For TiTaAl6 (Cmmm), the biaxial strain in the (010) plane is sought at which the mean nearest-neighbour distance comes to 2.7535 Å, with a tolerance of 0.0080 Å. The runs are PBE calculations performed in GPAW. The set of settings at which runs are possible is limited to -3, -1.5, 0, +1.5 and +3 %.

Starting at 0 %, the calculation returns 2.7173 Å. The current value is too low. It is known that stretching a crystal usually moves its atoms apart. The search therefore moves to +1.5 %, which yields 2.7591 Å. Since this is within the tolerance, the search terminates here, having required two runs.